Locating a wanted effective electron mass among crystals that contain magnesium

Among 11 crystals that contain magnesium, one with an effective electron mass of 0.086 mₑ within 0.008 mₑ is the goal. We compute the effective electron mass candidate by candidate with PBEsol+D3 in SIESTA 5.4.2. The crystal structures rest on a relaxation with PBEsol, carried out before the present calculations.

The following table reports the band gap of each candidate as known from earlier calculations.

```
candidate     structure  band gap (eV)
MgAg6Cl8          Fm-3m          1.217
MgZn2Cd3Te6        P3m1          0.999
MgCdSn2O6            R3          1.639
Mg2ZnCdO4            Pm          1.185
Mg2SeS              R3m          2.724
MgZnHgTe3            Cm          0.796
MgZn4S5             I-4          2.564
MgZn5O6            P31m          1.277
MgCdHgTe3          P3m1          0.561
Mg2TeS              R3m          1.460
MgZnSiO4     I2_12_12_1          3.435
```

The choice follows a trend from earlier results for crystals that contain magnesium: those with a larger band gap mostly have a larger effective electron mass.

1. A calculation for MgZnSiO4, the first candidate, yields 0.366 mₑ.
2. To bring the result down, the next candidate is MgZnHgTe3, whose band gap of 0.796 eV is smaller. It gives 0.076 mₑ.
3. A straight line through the last two results puts the target at a band gap of about 0.887 eV. Of the candidates left, MgZn2Cd3Te6 comes nearest with 0.999 eV, and it gives 0.089 mₑ.

This meets the target of 0.086 mₑ, so this crystal is the one sought.